### Tuning the effective electron mass of Ti2ZnGeO6 (R3) by varying the biaxial strain in the (0001) plane

Goal: the biaxial strain in the (0001) plane at which Ti2ZnGeO6 (R3) has an effective electron mass of 1.521 mₑ, within 0.020 mₑ. Calculations with PBE in CP2K. Relaxation of the structures was done earlier, with r2SCAN. The settings are limited to -3, -2, -1 and 0 %.

Beginning at -1 %: 1.817 mₑ. The value is above target. One run does not show which way to go, so -3 % is tried next, giving 1.520 mₑ. That meets the target of 1.521 mₑ within tolerance after two runs. Search complete. Interpolated between the runs, the setting for exactly 1.521 mₑ is about -2.99 %.